At which strain along [100] under uniaxial stress does the uniaxial stress of Fe2Co3Pt3 (P4mm) come to -0.778 GPa within 0.100 GPa? This was determined from a series of PET-OMat-S calculations performed with UPET. Runs are available at -1, -0.5, +0.5 and +1 % and at no other settings.

At -1 %, the calculated value is -1.471 GPa. Given that more stretching needs more tensile stress, and that the value found so far is too low, the search continues at -0.5 %. The result there is -0.732 GPa. As this falls within the tolerance, the search stops, having taken two runs in total.